Progress on finding the thickness of a hydrogen-capped film with (11-20) faces that gives SiC (wurtzite) the wanted electron affinity

We have been determining, by calculation with BLYP+D3 in SIESTA, which thickness of a hydrogen-capped film with (11-20) faces gives SiC (wurtzite) an electron affinity of 1.657 eV to within 0.020 eV. The geometries entering these calculations come from an earlier relaxation with PBEsol. Our runs are restricted to 4.6, 6.2, 7.7 and 9.2 Å, which means any answer must come from among these points.

The search opened with a run at 4.6 Å, which gave 1.399 eV.
After the first run, made at an extreme of the range, came out too low, the direction of the search was fixed, and the following run at 7.7 Å produced 1.654 eV.
That is close enough to the target of 1.657 eV, and no further runs were needed.